Calculations with PET-MAD-S 1.6, carried out in UPET 0.3.1 for one candidate after another, are used to find which of 12 crystals that contain calcium has a mean nearest-neighbour distance of 2.8140 Å within 0.0200 Å. Already available for all candidates is the mean atomic mass, listed in the following table.

```
candidate                 mean atomic mass (u)
Ca2PI (R-3m)                             59.51
Ca2SbF (R-3m)                            55.23
Ca2NF (R-3m)                             28.29
BaCaCd2Si2 (Pmm2)                        76.40
CaSe (P6_3/mmc)                          59.52
Ca3P2 (P-3m1)                            36.44
KCaF3 (cubic perovskite)                 27.23
Ca3Ag3AsP2 (P-6)                         64.52
Ca2SnPCl3 (P4/mmm)                       48.03
CaMoO3 (I4/mcm)                          36.80
CaCu2 (I4/mmm)                           55.72
Cs2Ca2AsP (P4mm)                         75.31
```

Earlier results for crystals that contain calcium show that those with a higher mean atomic mass mostly have a larger mean nearest-neighbour distance. This trend guides the choice of candidates.

1. Calculated first, KCaF3 has a mean nearest-neighbour distance of 2.3869 Å.
2. This is too low, so a crystal with a higher mean atomic mass comes next: Ca2SnPCl3, with 48.03 u. It gives 2.8025 Å.

With this result inside the tolerance, the search among the crystals stops here.